For VW3Si6Ge2 (Cm), the question is at which biaxial strain in the (100) plane the in-plane stress reaches 8.7 GPa, within 0.9 GPa. Calculations with PBEsol in VASP 6.6.1 answer it one run at a time. The calculations can only be carried out at a fixed set of settings, namely -2, -1, +1 and +2 %.

The first run, at -2 %, gives -10.2 GPa. The value so far is too low. Since more stretching needs more tensile stress, the next setting to try is +1 %, on the side this points to. It gives 4.5 GPa.

A straight line through the last two runs reaches the target at about +1.9 %. The nearest available setting is +2 %, which gives 8.7 GPa. With this, the target of 8.7 GPa is met within the tolerance, and no further runs are needed.